Searching among crystals that contain gallium for a chosen minimum direct gap

We search 16 crystals that contain gallium for one with a minimum direct gap of 2.570 eV, give or take 0.100 eV, running optB88-vdW in CP2K for one candidate at a time. Below, the table gives each candidate with its mean nearest-neighbour distance from earlier calculations.

```
candidate  structure  mean nearest-neighbour distance (Å)
Al2GaSb3        Imm2                                2.701
AlGaO3           R3c                                1.897
GaAgO2          R-3m                                2.052
GaInSe2        P-6m2                                2.592
GaSe            C2/m                                2.512
GaAlN2           R3m                                1.916
AlGa4As5         R3m                                2.493
Al2GaP3        I-4m2                                2.380
GaInAsCl         R3m                                2.643
GaTe             R3m                                2.604
YGaN2          P-4m2                                2.097
AlGa4N5          R3m                                1.950
Ga5As4P         Imm2                                2.458
ScGaN2          R-3m                                2.191
AlGaIn2P4         Pm                                2.434
YScGaN3         Imm2                                2.217
```

Among crystals that contain gallium, a larger mean nearest-neighbour distance mostly goes with a smaller minimum direct gap, according to earlier results. The search uses this to pick candidates.

Starting candidate GaAgO2. Result: 1.602 eV. We need a higher value and turn to AlGaO3, with a smaller mean nearest-neighbour distance of 1.897 Å. It returns 3.655 eV. A straight line through the last two results puts the target at a mean nearest-neighbour distance of about 1.979 Å. Of the candidates left, AlGa4N5 comes nearest (1.950 Å) and gives 1.787 eV. From the last two results, a straight line places the target at a mean nearest-neighbour distance of about 1.928 Å. GaAlN2, with 1.916 Å, lies closest and yields 2.531 eV. That matches 2.570 eV, and the search ends with this crystal after four runs.